Net spin moment per atom across films that contain molybdenum: search for a target value

Candidates come from a set of 13 films that contain molybdenum, and PBEsol calculations in GPAW 26.7.0 give the net spin moment per atom of each in turn until one reaches 1.483 μB, within 0.030 μB.

Earlier calculations give the density of states near the Fermi level of each candidate, as listed below.

```json
[
  {"candidate": "Fe3Ni2Mo3(111)", "crystal structure": "–", "film": "8 Å, Mo at the surface", "DOS within 0.2 eV of the Fermi level (states/eV per atom)": 1.12},
  {"candidate": "FePt2Mo(110)", "crystal structure": "P4/mmm", "film": "3.8 Å", "DOS within 0.2 eV of the Fermi level (states/eV per atom)": 0.87},
  {"candidate": "Fe3Co5Mo2(110)", "crystal structure": "–", "film": "10 Å, Mo at the surface", "DOS within 0.2 eV of the Fermi level (states/eV per atom)": 1.15},
  {"candidate": "Nb2Mo3Si10(100)", "crystal structure": "–", "film": "8 Å, Nb at the surface", "DOS within 0.2 eV of the Fermi level (states/eV per atom)": 0.57},
  {"candidate": "Fe2Mo7(111)", "crystal structure": "–", "film": "8 Å, Fe at the surface", "DOS within 0.2 eV of the Fermi level (states/eV per atom)": 0.73},
  {"candidate": "Fe2MoB4(001)", "crystal structure": "Immm", "film": "18.8 Å", "DOS within 0.2 eV of the Fermi level (states/eV per atom)": 0.51},
  {"candidate": "FeMo2(11-20)", "crystal structure": "CdI2 type", "film": "10.9 Å", "DOS within 0.2 eV of the Fermi level (states/eV per atom)": 0.85},
  {"candidate": "Cr3Mo2B10(11-20)", "crystal structure": "–", "film": "7 Å, Mo at the surface", "DOS within 0.2 eV of the Fermi level (states/eV per atom)": 0.68},
  {"candidate": "CoMoSi(110)", "crystal structure": "half-Heusler", "film": "5.8 Å", "DOS within 0.2 eV of the Fermi level (states/eV per atom)": 0.62},
  {"candidate": "TaFe2MoSi4(001)", "crystal structure": "–", "film": "9 Å, Ta at the surface", "DOS within 0.2 eV of the Fermi level (states/eV per atom)": 0.72},
  {"candidate": "MnCoMoB4(001)", "crystal structure": "–", "film": "12 Å, Mn at the surface", "DOS within 0.2 eV of the Fermi level (states/eV per atom)": 0.42},
  {"candidate": "V2Mo3Si10(100)", "crystal structure": "–", "film": "8 Å, V at the surface", "DOS within 0.2 eV of the Fermi level (states/eV per atom)": 0.61},
  {"candidate": "Co5Mo4Si6(110)", "crystal structure": "–", "film": "9 Å, Mo at the surface", "DOS within 0.2 eV of the Fermi level (states/eV per atom)": 0.94}
]
```

The search draws on earlier results for films that contain molybdenum, which show that a higher density of states near the Fermi level mostly comes with a larger net spin moment per atom.

First, we calculate MnCoMoB4(001) and obtain 0.141 μB. To bring the result up toward the target, we choose a higher density of states near the Fermi level: Fe3Ni2Mo3(111) with 1.12 states/eV per atom, giving 0.514 μB. This is too low, so the next candidate has a higher density of states near the Fermi level: Fe3Co5Mo2(110), at 1.15 states/eV per atom. It gives 1.483 μB. This meets the target of 1.483 μB, and the search stops after three runs.